At which pressure does the lattice parameter a of AlWMo (Imm2) reach 2.6452 Å, to within 0.0030 Å? Calculations with PBE in VASP 6.6.1 answer the question. The available runs cover 0, 4, 8 and 16 GPa and nothing in between.

At 4 GPa, the first calculation yields 2.6853 Å.

The value so far is too high. Since pressure usually shortens the lattice parameters, the next setting to try is 16 GPa, which gives 2.6456 Å. The value meets the target of 2.6452 Å within the tolerance. The search is complete after two runs.